**Target mean nearest-neighbour distance of LiTa2AgO6 (R3): search over biaxial strain in the (0001) plane**

At which biaxial strain in the (0001) plane does the mean nearest-neighbour distance of LiTa2AgO6 (R3) reach 1.997 Å, within 0.001 Å? Calculations with MACE-MPA-0 in MACE answer this. Runs are possible only at the following settings: -1.5, -1, -0.5 and 0 %.

The first run, at 0 %, gives 2.011 Å. The current value is too high. It is known that stretching a crystal usually moves its atoms apart. The next setting is therefore -0.5 %, giving 2.006 Å. A straight line through the last two runs reaches the target at about -1.40 %. The nearest available setting, -1.5 %, gives 1.997 Å. This is within the tolerance. The search is complete after three runs.